Finding the right thickness of a film with (100) faces for a chosen net spin moment per atom in MgMnGe (P4/nmm)

The task is to find the thickness of a film with (100) faces at which MgMnGe (P4/nmm) has a net spin moment per atom of 0.731 μB, within 0.007 μB, using PBEsol calculations in GPAW. The calculations can only be run at a fixed set of settings: 3.8, 5.7, 7.7 and 9.6 Å.

The first run, at 5.7 Å, gives 0.787 μB. With the value too high and no direction yet known, the next calculation goes to 7.7 Å. It returns 0.734 μB. With that, the target of 0.731 μB is met within the tolerance after two runs.